### The pressure at which PbSe (rock salt) attains a prescribed band gap

Calculations with PBE in Quantum ESPRESSO are used to find the pressure at which the band gap of PbSe (rock salt) matches 0.31 eV, with a tolerance of 0.02 eV. Runs were possible at 0, 2, 4 and 8 GPa only, and the discussion below is confined to these settings.

Beginning at 0 GPa, the first run returns 0.43 eV.

The value obtained at the extreme setting used first is too high. This leaves only the settings on one side to be examined, beginning with 4 GPa, for which the calculation gives 0.20 eV.

A linear estimate based on the last two runs places the target near 2.1 GPa. The closest setting that can be used is 2 GPa, and there the result is 0.31 eV.

With this result, the target of 0.31 eV is met within the tolerance, and the search concludes after three runs.